For 15 point defects in crystals that contain silicon, the question is which one reaches a maximum gap near the Fermi level of 2.56 eV within 0.10 eV. One candidate after another is calculated with PBEsol, using GPAW. Known from earlier calculations, the change in volume per atom of the candidates is as follows.

```
candidate,crystal structure,defect,change in volume (%)
Si3GeC4,P3m1,"N-doped, cell of 32 atoms",-0.5
TiSi2O6,C2,"Nb-doped, cell of 36 atoms",2.1
Si5SnC6,Cm,"Ge-doped, cell of 24 atoms",1.2
Si3N4,I-43d,16.7% In,9.9
Si3Ge,R3m,"C-doped, +1.5% biaxial strain in the (0001) plane, cell of 28 atoms",-2.4
TiSiC2,P3m1,"Nb-doped, cell of 36 atoms",0.6
Si5Ge,Imm2,4% As,0.0
CdCu2SiSe4,I-4,"Ag-doped, cell of 32 atoms",-0.7
Si7Ge5,R3,"Sb-doped, cell of 24 atoms",2.1
SiGe,zinc blende,6.25% C,-4.3
SiC3,P3m1,"In-doped, cell of 36 atoms",2.7
Be2SiGeAs4,I-4,"Te-doped, cell of 32 atoms",1.7
SiGe3C4,P-43m,"In-doped, cell of 32 atoms",2.9
SiGe5N8,I-4,"S-doped, cell of 28 atoms",4.7
SiGe3,R3m,"P-doped, cell of 28 atoms",0.7
```

Earlier results for point defects in crystals that contain silicon show that those with a larger change in volume per atom mostly have a larger maximum gap near the Fermi level, and this guides the choice.

Calculation begins with Sb-doped Si7Ge5, which gives 0.23 eV.

The value is below the target. Moving to a larger change in volume per atom, the search turns to Si3N4 with 16.7% In (9.9 %), which gives 2.98 eV.

This is too high, so a crystal with a smaller change in volume per atom comes next: S-doped SiGe5N8, whose change in volume per atom is 4.7 %. It gives 1.16 eV.

The search ended without a match. Based on the results gathered and the rule that guided the search, the wanted crystal was expected to have a change in volume per atom between 4.7 % and 9.9 %, yet none of the untried candidates fell within that range. The closest result was that of Si3N4 with 16.7% In, at 2.98 eV.